The question is which biaxial strain in the (001) plane brings the mean nearest-neighbour distance of HfTi3Si2Ge2 (Pm) to 2.499 Å, within 0.002 Å. It is answered with PBEsol in VASP 6.6.1. The data set covers -2.25, -1.5, -0.75 and 0 % and no other settings.

First run: at 0 %, 2.535 Å. The current value is too high. The next setting is -1.5 %, because stretching a crystal usually moves its atoms apart. The result is 2.511 Å.

A straight line through the last two runs reaches the target at about -2.25 %. The nearest available setting is -2.25 %. It gives 2.499 Å. The target is met within the tolerance. The search ends after three runs.